Finding a crystal with the required formation energy among crystals of three elements

Problem: which of the 10 crystals of three elements has a formation energy of −3.294 eV/atom, to within 0.100 eV/atom? The formation energy is calculated with SCAN in VASP, one candidate at a time. The mean atomic mass, already known for each candidate, is listed below.

| candidate | structure | mean atomic mass (u) |
|---|---|---|
| HfSiC2 | P3m1 | 57.6 |
| TiPbO4 | Cmmm | 53.2 |
| TaMoN2 | P-6m2 | 76.2 |
| YAlO3 | P3m1 | 32.8 |
| ZrAlNi2 | P6_3/mmc | 58.9 |
| GaInN2 | R-3m | 53.1 |
| ScAlO3 | I4/mcm | 24.0 |
| Mg2TeS | P3m1 | 52.1 |
| TiTaSi2 | Pmmm | 71.2 |
| MgZn3O4 | Amm2 | 35.6 |

Among crystals of three elements, a higher mean atomic mass has mostly gone with a higher formation energy in earlier results, and we use this to choose.

Candidate 1 is TiPbO4, with a formation energy of −2.125 eV/atom. Too high. We therefore take MgZn3O4, whose mean atomic mass is lower (35.6 u), and obtain −1.954 eV/atom. MgZn3O4 does not follow the rule of thumb: its result lies further from the target. Other factors besides the mean atomic mass matter, and we continue. Since the value exceeds the target, we choose a lower mean atomic mass: ScAlO3 (24.0 u), which gives −3.486 eV/atom. Too low, so YAlO3 is tried next, with its higher mean atomic mass of 32.8 u. Result: −3.363 eV/atom. This is the crystal we were looking for, so the search ends here.